Calculations with HSE06@PBE in GPAW were used to find the biaxial strain in the (0001) plane giving KSrCO3F (P-6m2) a band gap of 5.95 eV, within 0.01 eV. These calculations used structures relaxed previously with r2SCAN. Runs were possible only at the following settings: -3, -2, -1 and 0 %.

A first run at -1 % gave 5.99 eV.
The value was too high. With only one run, the direction was unknown, so a second run followed at -2 %, giving 6.02 eV.
A linear estimate from the last two runs put the target at about +0.3 %. The run was made at 0 %, the nearest available, and gave 5.95 eV.
That met the target of 5.95 eV within the tolerance, so the search stopped.